Matching a set ionisation energy among films with (11-20) faces that contain phosphorus

Target: an ionisation energy of 3.69 eV, within 0.09 eV, among 13 films with (11-20) faces that contain phosphorus. Calculations run one candidate at a time, with PBEsol in Quantum ESPRESSO.

From earlier calculations, mean nearest-neighbour distance for each candidate is as follows.

| candidate | crystal structure | film | mean nearest-neighbour distance (Å) |
|---|---|---|---|
| In2PN(11-20) | R3m | 3.8 Å | 2.176 |
| Al2Ga3P4N(11-20) | R3m | 3.7 Å | 2.152 |
| In3AsPN(11-20) | P3m1 | 6.0 Å | 2.340 |
| GaTlAsP(11-20) | P3m1 | 8.2 Å | 2.440 |
| In2AsP(11-20) | R3m | 6.3 Å | 2.567 |
| AlP(11-20) | wurtzite | 7.7 Å | 2.324 |
| Ba2TlPCl2(11-20) | P-6m2 | 6.6 Å | 2.966 |
| In3As2P(11-20) | P3m1 | 4.2 Å | 2.541 |
| Al2AsP(11-20) | R3m | 9.9 Å | 2.368 |
| ZnSiP2(11-20) | R3m | 3.8 Å | 2.196 |
| AlInAsP(11-20) | R3m | 8.2 Å | 2.427 |
| B2PN(11-20) | R3m | 8.7 Å | 1.631 |
| ZnIn4P4S(11-20) | R3m | 4.1 Å | 2.410 |

Earlier results for films with (11-20) faces that contain phosphorus show that those with a larger mean nearest-neighbour distance mostly have a lower ionisation energy. This guides the choice.

1. ZnIn4P4S(11-20) is calculated first and gives 5.41 eV.
2. That is too high, so the next candidate should have a larger mean nearest-neighbour distance: Ba2TlPCl2(11-20), with 2.966 Å, which gives 2.76 eV.
3. That is below the target, so the next candidate should have a smaller mean nearest-neighbour distance: In2AsP(11-20), whose mean nearest-neighbour distance is 2.567 Å. It gives 5.05 eV.

Ba2TlPCl2(11-20) gave the closest result, 2.76 eV. By the rule guiding the search and the results so far, the wanted crystal needs its mean nearest-neighbour distance between 2.567 Å and 2.966 Å. No untried candidate is in that window, so the search stops after three runs.